### Finding the pressure that gives SiC (R3m) a target mean nearest-neighbour distance

The question is which pressure gives SiC (R3m) a mean nearest-neighbour distance of 1.785 Å, within 0.001 Å. Runs at several settings with PBEsol in the unnamed code answer it. For reference, the available settings are 0, 3, 6 and 9 GPa, and no others.

Starting at 3 GPa, the calculation gives 1.803 Å. So far the result is too high, and pressure usually brings the atoms closer together. The search therefore continues with 9 GPa, and the value becomes 1.785 Å. That is close enough to the target of 1.785 Å, and the search stops here.